Identifying one of the crystals of space group P1 with a specified band gap

Target for this search: a band gap of 0.507 eV, within 0.100 eV, among 15 crystals of space group P1. The candidates are calculated one by one with PBEsol in GPAW. From previous calculations, the following values of the mean nearest-neighbour distance are known for the candidates.

| candidate | mean nearest-neighbour distance (Å) |
|---|---|
| MgZn3Cd4O8 | 2.02 |
| ZnHgSnSeS3 | 2.39 |
| ZrTiSi2N4O2 | 1.72 |
| Te5Se7 | 2.56 |
| Ge6TeSe2S3 | 2.56 |
| GaAlAs2 | 2.46 |
| Li4Al2Ga2Te5Se3 | 2.51 |
| Mg3ZnCd4O8 | 2.03 |
| ZnCu2SiSe3S | 2.27 |
| Zn4Si2GeSnN8 | 1.86 |
| ZrHf3Se8 | 2.63 |
| Al3GaTeSeS2 | 2.37 |
| ZrVTe3S5 | 2.47 |
| GaIn3Te3Se | 2.91 |
| TiSiGe2N4O2 | 1.75 |

The choice is guided by a trend seen in earlier results for crystals of space group P1: where the mean nearest-neighbour distance is larger, the band gap is mostly smaller.

The first calculation, for GaIn3Te3Se, yielded 0.000 eV.

The value lies below the target. The next calculation was for ZrHf3Se8, which has a smaller mean nearest-neighbour distance (2.63 Å), and the result was 0.530 eV.

This identifies the crystal in question, and no further candidates were examined.